This section searches 9 crystals that contain fluorine for a maximum zone-centre phonon frequency without LO shift of 1042.92 cm⁻¹, with a tolerance of 30.00 cm⁻¹. The maximum zone-centre phonon frequency without LO shift of each candidate is computed in turn with SevenNet 0.13.0 at the SevenNet-l3i5 level.

For each candidate, the volume per atom is already known from earlier calculations and is shown in the table.

```
candidate,structure,volume per atom (Å³)
NaBe2BO3F2,R32,11.008
NaZnCO3F,P-6m2,11.765
RbAgGeF6,P3m1,17.077
HfNbF6,Fm-3m,18.949
ZrSiN2F2,Fdd2,12.347
KNaMgF4,I4mm,14.371
BeF2,P3_121,11.541
CaCdF4,Cmmm,16.213
Cu2NF,P-4m2,12.020
```

For crystals that contain fluorine, earlier results indicate that the maximum zone-centre phonon frequency without LO shift is mostly lower when the volume per atom is larger. This rule guided the next choice.

For the first candidate, NaBe2BO3F2, the result is 1281.74 cm⁻¹. The result is too high, so a crystal with a larger volume per atom is chosen next: ZrSiN2F2, with 12.347 Å³. It gives 1025.67 cm⁻¹. Since the result agrees with 1042.92 cm⁻¹, this crystal is the one that was looked for.